This part looks for the share of Si replaced by Ge that gives Si (diamond) a transverse speed of sound of 3.774 km/s, within 0.080 km/s. All runs use r2SCAN in VASP 6.6.1. The workflow supports runs at 0, 25, 62.5, 75 and 100 % and at no other settings.

The starting point is 25 %, with a result of 4.606 km/s. That is too high, and one run does not tell us which way to go, so we try a second run at 75 %. It gives 3.586 km/s. A linear estimate based on the last two runs gives about 66 %. The closest available choice is 62.5 %, which yields 3.790 km/s. That falls within the tolerance, which finishes the search after three runs.